The question is which of 13 crystals that contain tellurium has a longitudinal speed of sound of 4.29 km/s, within 0.08 km/s. We calculate the longitudinal speed of sound for one candidate at a time, with MACE-MPA-0 in MACE.

The table below lists the volume per atom of each candidate, known from earlier calculations.

| candidate | volume per atom (Å³) |
|---|---|
| Cd5TeSe2S2 (I-4m2) | 29.75 |
| CaTeO4 (P6_222) | 19.01 |
| CdFeTe2 (P-4m2) | 32.37 |
| MoTeO6 (P4mm) | 14.22 |
| Cd3PbTe4 (Pm-3m) | 30.63 |
| ZnPbTe2 (R-3m) | 29.19 |
| Zn3CdTe2Se2 (Pm) | 28.13 |
| GeSb2Te2Se2 (R-3m) | 27.36 |
| ZnCd3Te2SeS (Pmm2) | 30.50 |
| TlAgTe (P4/nmm) | 30.11 |
| MnGe3TeSe3 (P4/mmm) | 23.04 |
| BeTeO4 (I-4) | 14.80 |
| AgTe3 (Im-3m) | 28.97 |

Previous results for crystals that contain tellurium suggest a rule we can use here: a larger volume per atom mostly comes with a lower longitudinal speed of sound. We pick candidates accordingly.

The first calculation, for Cd3PbTe4, gives 3.01 km/s. The value falls short of the target. A candidate with a smaller volume per atom is GeSb2Te2Se2 (27.36 Å³), and its result is 3.08 km/s. The result is below the target. We therefore choose a candidate with a smaller volume per atom, namely MnGe3TeSe3 (23.04 Å³), and obtain 4.29 km/s. The search is complete: this is the crystal we were after, found after three runs.